## Finding the pressure that gives Sc4AlN5 (I4/mmm) a chosen density

We want the pressure at which Sc4AlN5 (I4/mmm) has a density of 4.43 g/cm³, give or take 0.01 g/cm³, and find it with PBEsol in VASP 6.6.1. The runs are restricted to 0, 2.5, 5, 7.5 and 10 GPa. No other settings can be used.

At 0 GPa, the first value obtained is 4.29 g/cm³. The value so far is too low. Since pressure raises the density, the next run moves to 2.5 GPa, which gives 4.34 g/cm³. A straight line through the last two runs reaches the target at about 7.0 GPa. The nearest available setting is 7.5 GPa, which gives 4.43 g/cm³. This meets the target of 4.43 g/cm³ within the tolerance, so no further runs are needed.